For HgTe (P3_221), the biaxial strain in the (0001) plane is varied until the density reaches 8.15 g/cm³, within 0.02 g/cm³. Each value comes from r2SCAN in the unnamed code. Only the settings -2, -1, 0, +1 and +2 % are available for runs.

The first run, at 0 %, gives 8.26 g/cm³. So far the result is too high. It is known that stretching a crystal usually lowers its density, so +1 % is the next setting to try. It gives 8.14 g/cm³.

The result lies within the tolerance, and the search ends after two runs. Exactly 8.15 g/cm³ would need about +0.92 %, interpolated from the runs.